Search of crystals that contain bromine for a crystal of given effective electron mass

I search 9 crystals that contain bromine for an effective electron mass of 0.247 mₑ ± 0.007 mₑ, calculating one candidate after another with r2SCAN in Quantum ESPRESSO 7.5. I used structures that had already been relaxed with PBEsol. I start from the minimum direct gaps of the candidates, which earlier calculations provide:

| candidate | structure | minimum direct gap (eV) |
|---|---|---|
| NaBr | rock salt | 4.9 |
| Cs3BrCl2 | Immm | 5.1 |
| CsBr | rock salt | 4.9 |
| RbK5Br6 | C2/m | 5.0 |
| BaBrF | P4/nmm | 5.3 |
| Sr2H2BrCl | P4mm | 4.4 |
| RbBr | rock salt | 4.8 |
| CsCdBr3 | P6_3/mmc | 3.4 |
| NaAgBr2 | P4/mmm | 3.2 |

Earlier results for crystals that contain bromine show that those with a larger minimum direct gap mostly have a larger effective electron mass. I use this to guide the choice. Starting with CsBr, I obtain 0.371 mₑ. That is too high, so I turn to a crystal with a smaller minimum direct gap: CsCdBr3, at 3.4 eV. It gives 0.330 mₑ. Too high. I pick NaAgBr2, with a smaller minimum direct gap of 3.2 eV, and get 0.243 mₑ. At 0.243 mₑ, NaAgBr2 meets the target of 0.247 mₑ, after three runs.